Setting the lattice parameter c of Sc3Ga2InN6 (Cm) by share of Sc replaced by Y

For Sc3Ga2InN6 (Cm), the share of Sc replaced by Y is sought that brings the lattice parameter c to 5.6326 Å, within 0.0200 Å, using PBEsol calculations in the unnamed code. Calculations are available only at 0, 33.3, 66.7 and 100 %.

The search starts at 66.7 %, which gives 5.7151 Å.

This is too high, and a single run does not show which way to go. A second run at 0 % gives 5.4482 Å.

Drawing a straight line through the last two points puts the target near 46 %. At 33.3 %, the nearest available setting, the value is 5.6207 Å.

This matches the target within the tolerance. The search ends here, after three runs.